Matching a prescribed band gap within crystals that contain gallium

Calculations with LDA in PySCF 2.15.1, carried out for one candidate at a time, are used to find which of 12 crystals that contain gallium has a band gap of 0.441 eV within 0.060 eV. All structures had been relaxed with PBE+D3(BJ) prior to the calculations reported here. The following table gives the known mean atomic mass of every candidate.

```
candidate,mean atomic mass (u)
Ga2SeS (P3m1),63
Ga2SeS (P-6m2),63
AlGa3Te2SeS (P3m1),75
Ga3InS4 (P3m1),57
Ga3InSe4 (P3m1),80
YGaSe3 (P3m1),79
Ga8Te2Se5S (P3m1),77
Ga4TeSe3 (P3m1),80
LiGaSeS (P3m1),47
Ga3InTe4 (P3m1),104
LiGaCl4 (C2/m),36
ScGaO3 (P3m1),33
```

Earlier calculations on crystals that contain gallium indicate that mean atomic mass and band gap mostly move in opposite directions: a higher mean atomic mass usually accompanies a smaller band gap. The candidates are chosen accordingly.

1. Calculated first, YGaSe3 has a band gap of 0.169 eV.
2. As the result falls short of the target, the next candidate has a lower mean atomic mass. This is AlGa3Te2SeS, at 75 u, which gives 0.446 eV.

The result matches the target of 0.441 eV within the tolerance, so this is the crystal that was looked for.